## Searching over thickness of a film with (100) faces for a target band gap in InAg2BS4 (I-4)

At which thickness of a film with (100) faces does the band gap of InAg2BS4 (I-4) come to 2.26 eV, within 0.01 eV? I answered this with HSE06 calculations in the unnamed code. Runs can be done at 5.5, 8.3, 11.1 and 13.9 Å and at no other setting.

I began with a run at 8.3 Å and got 2.19 eV.

The result lies below the target, but one run says nothing about the direction, so I added a run at 5.5 Å. That gave 2.13 eV.

This took the value further from the target. I went the other way, to 11.1 Å, and got 2.25 eV.

Since this lies within the tolerance, no further runs were needed. The search took three runs in total.